The volume per atom of Pd8SiPb3 (P-6m2) as a function of pressure

We search for the pressure that brings the volume per atom of Pd8SiPb3 (P-6m2) to 16.4 Å³, with a tolerance of 0.1 Å³. Each run uses r2SCAN in VASP 6.6.1. The calculations can be set up for the following settings and no others: 0, 4, 8 and 12 GPa.

The search begins at 0 GPa, with a result of 17.3 Å³. So far the result is too high. We know that pressure lowers the volume per atom. This points to 8 GPa as the next setting, which gives 16.4 Å³. This falls within the tolerance. The search is complete after two runs.